**The hunt through crystals of space group C2/m for a given density of states near the Fermi level**

The goal is a crystal with a density of states near the Fermi level of 1.0 states/eV per atom, within 0.1 states/eV per atom, from a pool of 10 crystals of space group C2/m. Calculations with LDA, run in GPAW, check the candidates one by one. The mean atomic mass of every candidate is already known and listed below.

```
candidate  mean atomic mass (u)
TaMo7                       107
Al5In2                       52
Zr4ZnPt                     104
Hf2Ta3                      180
Ti2FeS4                      40
CdNiPt2                     140
Al5Ga2                       39
Al5Tl2                       78
Mg2Al5                       26
Ni3Sn4                       93
```

Within crystals of space group C2/m, earlier results link a higher mean atomic mass to a higher density of states near the Fermi level in most cases. That link steers the choice.

1. First up is Ti2FeS4, which gives 0.5 states/eV per atom.
2. That is too low, so the next candidate should have a higher mean atomic mass: Zr4ZnPt, at 104 u. It gives 0.7 states/eV per atom.
3. The result lies below the target. We move to a crystal with a higher mean atomic mass, CdNiPt2 (140 u), and get 1.0 states/eV per atom.

This is the crystal the search was looking for, found after three runs.